## Setting the density of Ag (C2/m) by biaxial strain in the (001) plane

At which biaxial strain in the (001) plane does the density of Ag (C2/m) reach 9.96 g/cm³, within 0.01 g/cm³? CHGNet 0.3.0 calculations in the chgnet package are used to find out. Runs are available only at -2.4, 0, +1.2 and +2.4 %.

At +1.2 %, the starting point, the result is 9.90 g/cm³.

The result so far is too low. Since stretching a crystal usually lowers its density, the next run uses 0 %, which gives 9.96 g/cm³. The value falls inside the tolerance, and the search ends here.